This section looks among 9 crystals that contain tin for one whose mean nearest-neighbour distance lies within 0.04 Å of 2.86 Å. Each candidate was calculated in turn with PBE in VASP.

Below, each candidate is listed with its mean atomic mass, which is already known.

```
candidate,mean atomic mass (u)
ZnCoNiSn (P4mm),75.43
Tl2SnPbI6 (P4/mmm),149.61
Si3Sn2 (R3m),64.33
Ge7Sn2Pb3 (P3m1),113.95
Ti2SnPb3O9 (Pmm2),65.34
CrCu2SnS4 (I-42m),53.25
Mg2Sn3O5 (R3m),48.47
In2Sn5 (C2/m),117.60
AlSn (CsCl type),72.85
```

Earlier results for crystals that contain tin show that those with a higher mean atomic mass mostly have a larger mean nearest-neighbour distance, and I used this to guide the choice.

1. I began with Ti2SnPb3O9, which gave 2.03 Å.
2. The value was too low. In2Sn5 has a higher mean atomic mass (117.60 u) and gave 3.24 Å.
3. This is too high, so I turned to a crystal with a lower mean atomic mass: ZnCoNiSn, whose mean atomic mass is 75.43 u. It gave 2.60 Å.
4. As the result was below the target, the next candidate needed a higher mean atomic mass. Ge7Sn2Pb3, with 113.95 u, gave 2.65 Å.

I found no crystal that meets the target of 2.86 Å. Judging by the values obtained and by the rule used to choose candidates, the sought crystal would have a mean atomic mass from 113.95 u to 117.60 u. None of the candidates not yet computed lies in this interval. Of those computed, Ge7Sn2Pb3 came closest, with 2.65 Å.